I used r2SCAN in GPAW 26.7.0 to find which of 9 crystals of space group C2/c reaches a band gap of 4.6 eV. The tolerance was 0.2 eV, and each run covered one candidate. The mean atomic mass is already known for each candidate. Here it is:

| candidate | mean atomic mass (u) |
|---|---|
| SiGe2SnO8 | 35.00 |
| SrTe2C2N2 | 56.41 |
| K2CO3 | 23.03 |
| Na3BS3 | 25.14 |
| CaMgSi2O6 | 21.65 |
| LaNbSe4 | 91.28 |
| LaNbO4 | 49.30 |
| LaNbS4 | 60.01 |
| Cd2P3I | 74.11 |

The choice was guided by earlier results for crystals of space group C2/c. In those, a higher mean atomic mass mostly came with a smaller band gap.

1. CaMgSi2O6 came first. Its band gap is 6.0 eV.
2. The value is too high. Next came LaNbO4, with a higher mean atomic mass of 49.30 u. That gives 4.3 eV.
3. This falls short. SiGe2SnO8 has a lower mean atomic mass, 35.00 u, so I tried it next. It gives 2.7 eV.
4. The rule of thumb doesn't hold for SiGe2SnO8. Its result moved away from the target, so mean atomic mass is not the whole story. To bring the result up, K2CO3 was taken next, as its mean atomic mass of 23.03 u is lower. It gave 4.7 eV.

So this is the crystal that meets 4.6 eV.